Identification of a crystal with the required minimum direct gap among crystals that contain phosphorus

Sought is the crystal among 13 crystals that contain phosphorus with a minimum direct gap of 3.45 eV, within 0.10 eV. The minimum direct gap is calculated one candidate at a time with PBE in CP2K 2026.2. Structures relaxed beforehand with PBEsol were used. For each candidate, the known mean atomic mass is given in the following table.

```
candidate           mean atomic mass (u)
GaIn4AsP4 (Cm)                     72.78
AlCuSn2P4 (I-4)                    56.48
GePN3 (Amm2)                       29.12
GaIn3As2P2 (Cm)                    78.25
BP (zinc blende)                   20.89
BaPO3 (P2_1/c)                     43.26
Al2InP3 (Imm2)                     43.62
GaIn2P3 (Imm2)                     65.38
InCuSn2P4 (I-4)                    67.46
AlB5As2P4 (Cm)                     29.56
ScAlP2 (P3m1)                      33.47
Al2Ga3Sb4P (Imm2)                  78.11
Al2Ga3InAs4P2 (P1)                 61.63
```

Earlier results for crystals that contain phosphorus show that those with a higher mean atomic mass mostly have a smaller minimum direct gap. This is used to guide the choice of candidates.

A minimum direct gap of 0.20 eV is obtained for GaIn3As2P2, the first candidate. The result is too low. ScAlP2, whose mean atomic mass is lower at 33.47 u, follows and gives 1.82 eV. Too low. A lower mean atomic mass is chosen next, that of BP (20.89 u), which yields 3.44 eV. This matches 3.45 eV within the tolerance, so the search is concluded with this crystal.